# Finding a target elastic constant C33 among crystals that contain carbon

Which of 11 crystals that contain carbon has an elastic constant C33 of 629 GPa, within 10 GPa? I calculate the elastic constant C33 with MACE-MPA-0 in MACE, one candidate at a time. Earlier calculations give the formation energy for each candidate, as listed here.

```
candidate,structure,formation energy (eV/atom)
NbVC,P4/nmm,-0.436
Ti2Mo2CN3,P3m1,-0.755
Ti2TaC2,P6_3/mmc,-0.668
Nb2Si3C5,P3m1,-0.079
Nb5SiC6,P31m,-0.213
HfSiC2,R3m,0.078
Ga2Fe3Mo3C2,P-4m2,0.024
TiAl2Mo3C2,P3m1,-0.357
VGaGeC,P3m1,0.217
Ti5CN4,I4/m,-1.638
Nb3CN2,P-6m2,-0.735
```

Among crystals that contain carbon, earlier results show that a higher formation energy mostly comes with a lower elastic constant C33. So I use the formation energy to decide which candidate to try.

1. My first calculation is for Ti2Mo2CN3, which gives 671 GPa.
2. The result is above the target. I therefore choose Ti2TaC2, with a higher formation energy of -0.668 eV/atom, and get 254 GPa.
3. Since the value is too low, I move to Nb3CN2, whose formation energy is lower at -0.735 eV/atom. The result is 622 GPa.

That fits 629 GPa within the tolerance, and the search ends after three runs.